The bulk modulus is to be 113.9 GPa, within 3.0 GPa, for one of 10 crystals of space group Pnnm. Candidates are calculated singly with MACE-MPA-0, using MACE 0.3.16.

Earlier calculations give the formation energy of each candidate, listed below.

| candidate | formation energy (eV/atom) |
|---|---|
| Co2C | 0.11 |
| CoPdSn2 | −0.22 |
| LaAuSe2 | −1.29 |
| LaAuO2 | −2.17 |
| CoNiSn2 | −0.11 |
| LaAuS2 | −1.42 |
| InTe | −0.29 |
| CuPtSn2 | −0.34 |
| Mg3B2Se6 | −0.70 |
| CuAuSn2 | −0.11 |

In earlier results for crystals of space group Pnnm, the formation energy and bulk modulus mostly rise together, a higher formation energy going with a higher bulk modulus. This shapes the choice.

First, Co2C: 167.1 GPa.

Too high. We therefore take Mg3B2Se6, whose formation energy is lower (−0.70 eV/atom), and obtain 45.8 GPa.

A linear estimate from the last two results gives a formation energy of roughly −0.25 eV/atom. The closest remaining candidate is CoPdSn2, at −0.22 eV/atom, which gives 102.0 GPa.

The value is too low. Moving to a higher formation energy, CoNiSn2 (−0.11 eV/atom) gives 115.3 GPa.

That matches the target within the tolerance, and the search is complete after four runs.